Finding the strain along [110] under uniaxial stress that gives ZrPtGe (half-Heusler) the wanted band gap

Let's find, for ZrPtGe (half-Heusler), the strain along [110] under uniaxial stress at which the band gap is 1.152 eV, allowing 0.010 eV either way. The calculations are done with PBEsol in GPAW 26.7.0. Here the choice is fixed in advance: a run is possible at -3, -2, -1 and 0 % and at no other setting.

The first run, at 0 %, gives 1.221 eV.

Look at where we started: an end of the range, and the value was already too high. Only one direction is left, so we go to -1 %, which gives 1.151 eV.

That is within the tolerance, so we stop.

Between the runs, an interpolation puts exactly 1.152 eV at about -0.99 %.